Calculations with PBEsol in Quantum ESPRESSO 7.5 are carried out at several settings of pressure in order to determine where the minimum direct gap of BAs (zinc blende) reaches 3.312 eV, within 0.005 eV. Runs can be carried out at 0, 3, 6, 9 and 12 GPa only.

The first run, at 3 GPa, gives 3.284 eV. The value falls short of the target, but one run alone does not indicate the direction of change. A second calculation at 9 GPa gives 3.334 eV. On a linear estimate from the last two runs, the target lies near 6.4 GPa. The closest setting available is 6 GPa, and the result there is 3.310 eV. This is sufficiently close to 3.312 eV, and the search concludes at this point.